Crystals that contain zinc: selection by shear modulus

Target: shear modulus of 35 GPa, tolerance 1 GPa, among 14 crystals that contain zinc. Shear modulus is computed per candidate, using SevenNet-l3i5 in SevenNet 0.13.0.

Mean nearest-neighbour distance of the candidates, from earlier calculations:

| candidate | structure | mean nearest-neighbour distance (Å) |
|---|---|---|
| ZnCuSn2O4 | P4mm | 2.08 |
| Zn6Al3GaO12 | Pm | 1.95 |
| Zn3TeO6 | R3 | 1.99 |
| Zn2Si2GeO8 | C2/m | 1.73 |
| ZnIn2S4 | I-4 | 2.41 |
| RbKZn2F6 | P4/mmm | 2.24 |
| MgZn5O6 | P31m | 2.00 |
| ZnIn2GeO6 | R-3 | 1.99 |
| Zn2SnTeSe2 | P-3m1 | 2.78 |
| Mg4ZnSnO6 | P2/m | 2.14 |
| ZnGeSeC | I2_12_12_1 | 2.13 |
| Zn2Co2Ru2SiGe | P-4m2 | 2.53 |
| ZnCdCu2O4 | P4/mmm | 2.19 |
| MgZnSnO4 | Imma | 2.03 |

Earlier results on crystals that contain zinc show a trend: where mean nearest-neighbour distance is larger, shear modulus is mostly lower. Candidates are chosen with this in mind.

First candidate: ZnIn2GeO6. Shear modulus: 58 GPa.

This is too high, so a crystal with a larger mean nearest-neighbour distance comes next: Zn2Co2Ru2SiGe, whose mean nearest-neighbour distance is 2.53 Å. It gives 24 GPa.

The last two points, joined by a straight line, reach the target at mean nearest-neighbour distance ≈ 2.36 Å. Next ZnIn2S4 (2.41 Å): 17 GPa.

ZnIn2S4 moves away from the target despite its mean nearest-neighbour distance. The rule of thumb is only rough. Result too low. Next candidate MgZnSnO4, mean nearest-neighbour distance 2.03 Å, smaller than before. Result 52 GPa.

Linear estimate: mean nearest-neighbour distance near 2.21 Å. ZnCdCu2O4, at 2.19 Å, is nearest among those left and gives 48 GPa.

The result is above target, so RbKZn2F6, with a larger mean nearest-neighbour distance of 2.24 Å, is next. It gives 34 GPa.

That matches the target of 35 GPa, so this crystal is the answer. Search closed after six runs.